The aim is a density of 4.786 g/cm³ for SiGe3 (P-4m2), within 0.009 g/cm³, by changing the biaxial strain in the (001) plane. Each setting was calculated with PBEsol, using GPAW. Keep in mind that we can only run the calculations at -3, -2, -1 and 0 %, so the answer has to be one of those settings.

Starting at -1 %, the value is 4.662 g/cm³. The current result is too low, and stretching a crystal usually lowers its density. Putting those two together, the next setting to try was -3 %. It gave 4.782 g/cm³. This result is within the tolerance, which ends the search.